We want the strain along [100] under uniaxial stress at which the density of Si3GeO8 (P-4) reaches 2.50 g/cm³, within 0.01 g/cm³. PBEsol calculations in VASP answer this. We can run the calculation only at 0, +1, +2 and +3 %.

The first run, at 0 %, gives 2.58 g/cm³. Physics points the way here: stretching a crystal usually lowers its density. With the value too high, we pick +1 %. The result is 2.55 g/cm³. We draw a straight line through the last two results. It hits the target near +2.7 %. We run at +3 %, the closest setting, and get 2.49 g/cm³. This meets the target. At +3 % the value is 2.49 g/cm³, close enough to 2.50 g/cm³. The search takes three runs.